One at a time, 9 crystals that contain copper are examined with rev-vdW-DF2 in VASP to find a crystal whose formation energy comes to -0.5535 eV/atom, within 0.0200 eV/atom.

Each candidate's mean atomic mass is known from the outset and appears in the table below.

```
candidate  structure  mean atomic mass (u)
Al4CuPt       P4/mmm                    61
Cu2AgPt       I4/mmm                   108
CuSn2O3       P4/nmm                    58
Cu2ZnSnS4      I-42m                    55
CuW        CsCl type                   124
CuSe          P4/nmm                    71
InCuAg          I4mm                    95
Ti2CuMo       P4/mmm                    64
Cu2ReBr6         R-3                    88
```

Previous results for crystals that contain copper reveal that the mean atomic mass and the formation energy tend to rise together, those with a higher mean atomic mass mostly having a higher formation energy. This helps to narrow the search.

Calculated first, CuW has a formation energy of 0.6187 eV/atom. Since the value is too high, the next candidate should have a lower mean atomic mass. Ti2CuMo, with 64 u, gives -0.1471 eV/atom. With the value above the target, Cu2ZnSnS4 is chosen for its lower mean atomic mass of 55 u. Its result is -0.5566 eV/atom. This crystal is therefore the one sought, and the search ends here.